The question is which of 11 crystals that contain gallium has a formation energy of −0.82 eV/atom, within 0.03 eV/atom. I calculated the formation energy for one candidate at a time, with PBEsol in VASP. Below is the mean atomic mass of each candidate, known before the search.

<table>
<tr><th>candidate</th><th>mean atomic mass (u)</th></tr>
<tr><td>GaIn3N4 (P3m1)</td><td>58.8</td></tr>
<tr><td>AlGa4As5 (I-4)</td><td>68.0</td></tr>
<tr><td>GaB3Sb4 (Amm2)</td><td>73.6</td></tr>
<tr><td>GaAl3As4 (Amm2)</td><td>56.3</td></tr>
<tr><td>ScGaInN3 (P3m1)</td><td>45.3</td></tr>
<tr><td>Al3GaBi2SbP (Cm)</td><td>90.2</td></tr>
<tr><td>Ga2PbH2 (P-3m1)</td><td>69.7</td></tr>
<tr><td>AgGaS2 (R-3m)</td><td>60.4</td></tr>
<tr><td>AlGa6As4P3 (R3m)</td><td>59.9</td></tr>
<tr><td>GaIn3As2N2 (P-4m2)</td><td>74.0</td></tr>
<tr><td>LiVGaS4 (Imma)</td><td>36.5</td></tr>
</table>

Among crystals that contain gallium, a higher mean atomic mass mostly goes with a higher formation energy. That is what earlier results show. It guided my choice here.

1. I started with GaB3Sb4, which gives 0.39 eV/atom.
2. The value is too high. Next came LiVGaS4, with a lower mean atomic mass of 36.5 u. That gives −0.84 eV/atom.

So this is the crystal that meets −0.82 eV/atom.